Target: a minimum direct gap of 0.34 eV, within 0.03 eV, among 13 crystals that contain germanium. Each candidate is calculated with PBEsol in GPAW 26.7.0, one after the other. The crystal structures were relaxed beforehand with a different method, rev-vdW-DF2.

For all candidates, the mean atomic mass is known beforehand:

```
candidate          mean atomic mass (u)
GeBi3SbS7 (P3m1)                   87.1
Ge3PbSe3S (Pm)                     86.8
Ge2SeS (Pmn2_1)                    64.1
GeBi3SbTe7 (P3m1)                 142.9
Y2Ge2Te5 (P-3m1)                  106.8
Ge2SbS2I3 (Cmcm)                   89.0
Lu2Ge2O5 (P-3m1)                   63.9
GeBi3SbSe7 (P3m1)                 114.5
ZnGeO2 (P4/nmm)                    42.5
GeTe (Pnma)                       100.1
Ge2NF (Aem2)                       44.6
GeBiSbTe4 (Cm)                    130.5
GeBiSbTe4 (R3m)                   130.5
```

Among crystals that contain germanium, a higher mean atomic mass mostly goes with a smaller minimum direct gap, according to earlier results. This guides the choice of candidates.

1. First calculated is Lu2Ge2O5. Its minimum direct gap comes out as 0.80 eV.
2. With the value too high, GeTe follows, with a higher mean atomic mass of 100.1 u. It yields 0.40 eV.
3. A straight line through the last two results puts the target at a mean atomic mass of about 105.5 u. Of the remaining candidates, Y2Ge2Te5 comes nearest, at 106.8 u, and gives 0.88 eV.
4. The result for Y2Ge2Te5 moved away from the target, against the rule of thumb, so mean atomic mass is not all that counts. The search continues. With the value too high, GeBi3SbTe7 follows, with a higher mean atomic mass of 142.9 u. It yields 0.34 eV.

At 0.34 eV, GeBi3SbTe7 meets the target of 0.34 eV. In total, four runs were needed.